**GaAlN2 (P3m1): setting the electron affinity through the choice of thickness of a film with (11-20) faces**

To find the thickness of a film with (11-20) faces at which GaAlN2 (P3m1) has an electron affinity of 3.91 eV (within 0.02 eV), I ran a series of PBEsol calculations in Quantum ESPRESSO 7.5. The available settings are limited to 4.7, 6.3, 7.9 and 9.4 Å, so the answer has to be taken from among these.

At 7.9 Å, the calculation gives 3.61 eV.

That is too low, and a single run does not show which way to go, so the next run was at 4.7 Å. It gave 3.90 eV. This meets the target within the tolerance. The search is complete after two runs.